ZnCd3Te3S (Amm2): setting the longitudinal speed of sound by share of Te replaced by Se

The task: find the share of Te replaced by Se at which the longitudinal speed of sound of ZnCd3Te3S (Amm2) comes to 4.2 km/s, within 0.1 km/s. The runs use Stillinger-Weber in LAMMPS. Only a limited set of settings is available. It consists of 0, 33.3, 66.7 and 100 %.

We start at 0 %. The result is 3.8 km/s. Because the first run sat at the end of the range and came out too low, only one side can be searched. 33.3 % is tried next. It yields 3.9 km/s.

Still short of the target. Going further, to 66.7 %, gives 4.2 km/s. This is within the tolerance. The search ends.